Among 14 crystals that contain aluminium, which one has an effective electron mass of 0.19 mₑ to within 0.01 mₑ? We calculate the effective electron mass with PBE+D3 in CP2K, taking one candidate at a time.

The table below lists the minimum direct gap of each candidate, as known from earlier calculations.

```
candidate,structure,minimum direct gap (eV)
AlGa2P3,P3m1,1.8
MgAl2N2,R-3m,1.7
Al2SeS,P-6m2,2.3
Al2O3,R-3c,6.0
Al2SbP,P-4m2,0.6
Al4Sb2AsP,Pm,0.8
GaAl3N4,Cm,3.6
Al4SbAs3,Amm2,0.8
AlGaIn2S6,R3,1.0
Al4GaAs5,Imm2,1.5
Al2B2AsN3,Pmm2,1.1
Al2CuAgS4,I-4,1.7
AlGaInP3,P3m1,0.8
Al2In3As4P,R3m,0.3
```

Among crystals that contain aluminium, a larger minimum direct gap mostly goes with a larger effective electron mass, as earlier results show. This tells us which candidates to try first.

Our first calculation is for Al2SeS, and the result is 0.51 mₑ. This is too high, so the next candidate should have a smaller minimum direct gap. We take Al2SbP, with a minimum direct gap of 0.6 eV, and obtain 0.20 mₑ. With this value inside the tolerance, the search is complete after two runs, and this crystal is the one sought.